Sought: one of 14 crystals of space group Pnma with a formation energy of −1.44 eV/atom, within 0.10 eV/atom. Candidates are calculated one at a time with PBE+U in VASP 6.6.1. The volume per atom of each candidate, known from earlier calculations, is listed below.

| candidate | volume per atom (Å³) |
|---|---|
| BaGd2Te4 | 36.88 |
| KNa2MnO3 | 15.45 |
| Eu2ReB2 | 21.66 |
| SrNi2O4 | 11.10 |
| CaVFeO4 | 11.02 |
| TiTlFeO4 | 13.21 |
| HoCrO3 | 11.27 |
| BaVBO4 | 13.21 |
| KNa2VO3 | 15.85 |
| CaMnSiO4 | 13.18 |
| KCr2O4 | 11.38 |
| RbNiSnO4 | 16.50 |
| SmCrO3 | 11.78 |
| EuMgTl | 30.28 |

For crystals of space group Pnma, earlier results link a larger volume per atom to a higher formation energy in most cases. The choice follows this rule.

1. For Eu2ReB2, the first candidate, the formation energy is 0.30 eV/atom.
2. This is too high, so the next candidate has a smaller volume per atom: CaVFeO4, with 11.02 Å³. It gives −2.51 eV/atom.
3. Following a linear estimate, the target should lie at a volume per atom of about 15.07 Å³. No remaining crystal is closer to this than KNa2MnO3, at 15.45 Å³. Its result is −1.74 eV/atom.
4. Drawing a straight line through the two most recent results points to a volume per atom of roughly 17.18 Å³. Among the candidates left, RbNiSnO4 lies closest, at 16.50 Å³, and its calculation returned −1.47 eV/atom.

This meets the target within the tolerance, so the search ends here with this crystal.